Finding the strain along [100] under uniaxial stress at which SrMg2N2 (P4mm) reaches a target maximum zone-centre phonon frequency without LO shift

The question addressed here is the strain along [100] under uniaxial stress needed for the maximum zone-centre phonon frequency without LO shift of SrMg2N2 (P4mm) to reach 638.7 cm⁻¹ within 1.0 cm⁻¹. It is answered by PBEsol calculations run in VASP. Calculations are available only at -1.5, -1, -0.5 and 0 %.

Beginning at 0 %, the calculation returns 614.0 cm⁻¹. A value that is too low at the extreme setting of the range leaves only one direction open. The search continued with -0.5 % and obtained 622.3 cm⁻¹. A straight line through the last two runs reaches the target at about -1.49 %. The nearest available setting is -1.5 %, which gives 638.4 cm⁻¹. The result is close enough to 638.7 cm⁻¹ to lie within the tolerance, so the search stops here.